Finding the biaxial strain in the (001) plane that gives SrRuO3 (I4/mcm) the wanted density

The question is at which biaxial strain in the (001) plane the density of SrRuO3 (I4/mcm) reaches 6.627 g/cm³, within 0.010 g/cm³. I answered it with r2SCAN calculations in VASP 6.6.1. Runs are limited to -3, -2, -1 and 0 %, and no other settings are available.

Starting at 0 %, the result is 6.449 g/cm³. As the value is too low and stretching a crystal usually lowers its density, the search shifts to −2 %. That run gave 6.601 g/cm³.

That was a step in the right direction but too small. At −3 %, further on, the result is 6.673 g/cm³. No setting hits the target here. −3 % and −2 % are neighbours, and 6.627 g/cm³ lies between their results, but neither lands within the tolerance. The closest is −2 %, with 6.601 g/cm³. A straight line between the two results reaches 6.627 g/cm³ at about −2.4 %.